This report tracks a search among 10 crystals of space group Pm that contain arsenic for a Young's modulus of 49.2 GPa within 2.0 GPa, using PET-OMAD-S in UPET, one candidate per run. The mean nearest-neighbour distance of each candidate is known from earlier calculations:

| candidate | mean nearest-neighbour distance (Å) |
|---|---|
| Al3In3Sb5As | 2.65 |
| Al2GaIn2As3P2 | 2.44 |
| Al5InAs3P3 | 2.41 |
| GaIn3SbAs2P | 2.53 |
| AlGa7As5P3 | 2.39 |
| Al8Sb3As2P3 | 2.44 |
| B12Bi2SbAs3P6 | 2.03 |
| NaLaAl2As2 | 2.68 |
| Al2Ga2Sb3As | 2.56 |
| TaNbAs2 | 2.51 |

Earlier results for crystals of space group Pm that contain arsenic show that those with a larger mean nearest-neighbour distance mostly have a lower Young's modulus. This guides the choice. We start with Al5InAs3P3. Its Young's modulus comes out as 92.2 GPa. Above target. The next candidate, Al2Ga2Sb3As, has a larger mean nearest-neighbour distance of 2.56 Å and gives 74.2 GPa. Since the value is too high, we pick Al3In3Sb5As, whose mean nearest-neighbour distance is larger at 2.65 Å. The result is 58.7 GPa. The result is above the target, so the next candidate has a larger mean nearest-neighbour distance. NaLaAl2As2, at 2.68 Å, gives 49.2 GPa. That matches the target of 49.2 GPa, so this crystal is the one sought. The search ends after four runs.